Calculations with r2SCAN+rVV10 in VASP are used to find, among 13 crystals of two elements, a crystal whose bulk modulus equals 55.21 GPa to within 7.00 GPa. Only one candidate is calculated at a time. The volume per atom of each candidate, known from earlier calculations, is listed in the following table.

```
candidate             volume per atom (Å³)
Al3Ir (Pmm2)                         14.25
ScTe (NiAs type)                     25.46
ScIn3 (Cu3Au type)                   22.43
LaIn (CsCl type)                     30.56
Nb3Au (Pm-3n)                        17.86
MoTe2 (P6_3/mmc)                     25.79
Al2Cu (antifluorite)                 15.62
SnO (Pmn2_1)                         18.88
SnS (rock salt)                      24.14
TlI (Cmcm)                           38.51
GeSe (rock salt)                     21.93
WN (WC type)                         10.13
CsH (rock salt)                      31.31
```

Earlier results for crystals of two elements show that those with a larger volume per atom mostly have a lower bulk modulus. This was used to guide the choice of candidates.

The calculation for Al3Ir, chosen as the first candidate, gives 167.48 GPa. This result is too high, so a crystal with a larger volume per atom is taken next: GeSe, with a volume per atom of 21.93 Å³. It gives 65.86 GPa. A linear estimate from the two most recent results points to a volume per atom of about 22.73 Å³. The nearest remaining candidate is ScIn3, with 22.43 Å³, for which 67.30 GPa is obtained. Against the expected tendency, ScIn3 gives a value further from the target, so the volume per atom cannot be the sole criterion. Further calculations are performed. A crystal with a larger volume per atom is required because the result lies above the target. SnS, with a volume per atom of 24.14 Å³, is calculated next and gives 61.77 GPa. This is within the tolerance of the target, 55.21 GPa, and this crystal is therefore identified as the one sought. The search ended after four runs.